The task is to find, among 12 crystals of three elements, one with a minimum direct gap of 2.348 eV within 0.100 eV. Each candidate is calculated in turn with WC in FLEUR MaX-R8.1. All structures come from an earlier relaxation with r2SCAN, a different method. Known in advance is the mean atomic mass of every candidate:

| candidate | structure | mean atomic mass (u) |
|---|---|---|
| Mg2TeSe | I-42d | 63.80 |
| CsGeBr3 | cubic perovskite | 89.05 |
| BeAl2C2 | P-3m1 | 17.40 |
| ZrHfO4 | P4/mmm | 55.62 |
| K3BrO | Pm-3m | 42.64 |
| Rb2SnCl6 | Fm-3m | 55.82 |
| SrZn2N2 | P-3m1 | 49.28 |
| LiAlTe2 | P3m1 | 72.28 |
| TaBrO2 | P4/mmm | 73.21 |
| NaTaN2 | R-3m | 57.99 |
| KScS2 | R-3m | 37.04 |
| LiAlO2 | I4_1/amd | 16.48 |

Earlier results for crystals of three elements show that those with a higher mean atomic mass mostly have a smaller minimum direct gap. This guides the choice of the next candidate. The first candidate is LiAlO2, with a minimum direct gap of 6.426 eV. Too high. Next is LiAlTe2, chosen for its higher mean atomic mass of 72.28 u, and it gives 1.191 eV. From the last two results, a linear estimate points to a mean atomic mass of about 59.95 u. Of the remaining crystals, NaTaN2, at 57.99 u, is nearest. It gives 1.863 eV. Drawing a straight line through the last two results gives a mean atomic mass of about 47.68 u for the target. Next, then, is SrZn2N2 (49.28 u), with 0.484 eV. The result for SrZn2N2 moved away from the target, against the rule of thumb, so mean atomic mass is not all that counts. The search continues. To bring the value up, KScS2 is taken next, since its mean atomic mass is lower (37.04 u). The result is 2.404 eV. That matches the target of 2.348 eV, and the search stops after five runs.